Among 9 crystals that contain oxygen, we look for a mean nearest-neighbour distance of 2.0669 Å within 0.0200 Å. Candidates are run one after another, with PET-OMat-S in UPET.

Known values of the mean atomic mass for the candidates:

```
candidate,structure,mean atomic mass (u)
FeRuBi2O6,C2/m,67.09
Si2GeSnO8,Pmmm,31.29
SrWO4,I4_1/a,55.91
Ca2ScVO6,P4/mmm,27.20
BaPbO3,P6_3/mmc,78.51
ZrHfV2O8,C222,41.63
Cd2TeO,P3m1,92.10
Zr2GeSnO8,P-4m2,41.81
Li2IrWO6,R-3,48.59
```

Earlier results for crystals that contain oxygen show that a higher mean atomic mass mostly goes with a larger mean nearest-neighbour distance. This guides the choice. For ZrHfV2O8, the first candidate, the mean nearest-neighbour distance is 1.9867 Å. That falls short. A higher mean atomic mass should help, so we take Li2IrWO6 with 48.59 u. It yields 1.9593 Å. This breaks the rule of thumb: Li2IrWO6 lands further from the target. The mean atomic mass is only a rough guide. The search goes on. Since the result is too low, the next candidate has a higher mean atomic mass: FeRuBi2O6, at 67.09 u, giving 2.0498 Å. This crystal is the one we were looking for.